This section determines the biaxial strain in the (001) plane for which the density of Si2GeO6 (C2) is 3.057 g/cm³ within 0.006 g/cm³. All runs use PBEsol in GPAW. Runs are available at 0, +0.8, +1.6 and +2.4 % and at no intermediate or further settings.

The first run, at 0 %, gives 3.174 g/cm³.

The result so far is too high. Since stretching a crystal usually lowers its density, the next run used +0.8 %, which gave 3.133 g/cm³.

A straight line through the last two runs reaches the target at about +2.28 %. The nearest available setting is +2.4 %, which gives 3.054 g/cm³.

This is within the tolerance, so the search ends after three runs.